Question: which of 13 crystals of space group R3m that contain oxygen has a formation energy of −1.62 eV/atom, within 0.10 eV/atom? The formation energy is calculated for one candidate at a time with r2SCAN in GPAW.

Candidates and their volume per atom from prior calculations:

| candidate | volume per atom (Å³) |
|---|---|
| SrZrO2 | 19.114 |
| Ca3AsPO8 | 12.092 |
| CsClO3 | 19.562 |
| KNO3 | 14.993 |
| MgCuO2 | 11.614 |
| NaAsCO | 29.811 |
| AgNO3 | 12.219 |
| Ti3ZnCdO8 | 11.980 |
| HgNO3 | 13.919 |
| Tl3AsO3 | 20.975 |
| MgZnO2 | 11.812 |
| RbClO3 | 17.254 |
| ScAlO3 | 10.174 |

Guide for the search: in crystals of space group R3m that contain oxygen, earlier results pair a larger volume per atom mostly with a higher formation energy. The first candidate, Tl3AsO3, gives −0.90 eV/atom. A smaller volume per atom should lower the result. Candidate RbClO3 (17.254 Å³) gives −0.77 eV/atom. RbClO3 does not follow the rule of thumb: its result is further from the target. Other factors besides the volume per atom play a part. Since the value is above the target, AgNO3 follows, with its smaller volume per atom of 12.219 Å³. It gives −0.27 eV/atom. The value for AgNO3 went the wrong way. The volume per atom is evidently not the only factor. Since the value is above the target, MgCuO2 follows, with its smaller volume per atom of 11.614 Å³. It gives −1.60 eV/atom. MgCuO2 meets the target with −1.60 eV/atom, after four runs.